**Notes on share of Zn replaced by Mg and the target lattice parameter a of Zn5CdO6 (Cm)**

Target: a lattice parameter a of 12.007 Å for Zn5CdO6 (Cm), within 0.007 Å. To get there, the share of Zn replaced by Mg is changed and each run is calculated in VASP with r2SCAN. Calculations are limited to 0, 20, 60, 80 and 100 %.

Beginning with 20 %, the value comes out at 12.059 Å.

Too high so far, and one run does not show which way to go. A second run at 60 % gives 12.003 Å.

This meets the target of 12.007 Å. Search ends.

Between the runs, the exact value of 12.007 Å would be hit at roughly 57.1 %.